This search covers 8 crystals that contain potassium. It looks for a volume per atom of 36.65 Å³, within 1.00 Å³. Each run is a PW91 calculation in SIESTA for a single candidate.

The candidates and their known mean atomic masses are as follows.

| candidate | mean atomic mass (u) |
|---|---|
| K2TaNbO6 (R3m) | 45 |
| KBaI3 (P4/mbm) | 111 |
| KScHf2O6 (Pmm2) | 54 |
| K2Se (antifluorite) | 52 |
| K3Sb (P6_3/mmc) | 60 |
| RbKCl2 (P4/mmm) | 49 |
| KBrO4 (I4_1/a) | 30 |
| K4AgCl5 (Immm) | 44 |

For crystals that contain potassium, earlier results link the mean atomic mass to the volume per atom. A higher mean atomic mass mostly means a larger volume per atom. Candidates are chosen accordingly. Run 1: K3Sb. Result: 43.54 Å³. Since the value is too high, K2Se follows. Its mean atomic mass of 52 u is lower. The calculation gives 37.80 Å³. A straight line through the last two results puts the target at a mean atomic mass of about 50 u. Among those left, RbKCl2 comes nearest, at 49 u. It gives 35.35 Å³. Outcome: no crystal found. Range expected for the mean atomic mass: 49 u to 52 u. This range follows from the results so far and the search rule. No untried candidate lies within it. Closest result: 37.80 Å³, obtained for K2Se. Runs made in total: three runs.